This section searches 14 crystals of space group P2 for a mean nearest-neighbour distance of 1.7358 Å, with a tolerance of 0.0400 Å. The calculations use PBE in VASP 6.6.1 and proceed candidate by candidate. The mean atomic mass of every candidate is already known. The table lists it.

```
candidate	mean atomic mass (u)
LaScTa2O8	56
HfSiGeSe6	84
MgZnCr2O8	27
ZrTaSi2Ge2	79
Hf2WSiO8	58
Hf2SiPbO8	60
ZrHfGe2S8	56
HfSiO4	45
LaLuTa2O8	67
Zr3WSi5Ge3	68
ZrHf2MoO8	56
GeBiSbTe4	131
AlGaIn2As2N2	63
HfTiV2O8	38
```

Earlier work on crystals of space group P2 shows a common tendency. Those with the higher mean atomic mass mostly also have the larger mean nearest-neighbour distance. The next candidate is chosen with this in mind.

1. A first calculation for LaLuTa2O8 gives a mean nearest-neighbour distance of 1.9996 Å.
2. The value lies above the target. A lower mean atomic mass is called for, and HfSiO4, at 45 u, gives 1.7172 Å.

With this result the target is met within the tolerance. This crystal is the answer, and the search took two runs.